### Screening crystals that contain manganese by density

To identify, among 11 crystals that contain manganese, a crystal with a density of 5.845 g/cm³ to within 0.200 g/cm³, PET-OMat-S calculations in UPET 0.3.1 are carried out for one candidate after another.

The candidates, together with their mean atomic mass, already known, are set out below.

```
candidate,mean atomic mass (u)
Sr2ZrMnO6 (P4/mmm),42
MnWSeS (P3m1),87
Mn4Fe7RhSi4 (P-43m),52
SrMnBiAs (I4/mmm),107
LaMnSi2 (Cmcm),63
MnFe6NiPt2 (P4mm),84
Mn2PbSb (P-6m2),110
Mn2AlW (Heusler),80
ScMnNi2P2 (Pmc2_1),47
MnCoPt2 (P3m1),126
MnCrAsP (P3m1),53
```

The choice is guided by earlier results for crystals that contain manganese, in which the density is mostly higher where the mean atomic mass is higher. Starting with Sr2ZrMnO6, one obtains a density of 5.327 g/cm³. Being too low, the result points towards a higher mean atomic mass. The choice falls on ScMnNi2P2 (47 u), which gives 5.982 g/cm³. This is the crystal that was sought, and the search ends after two runs.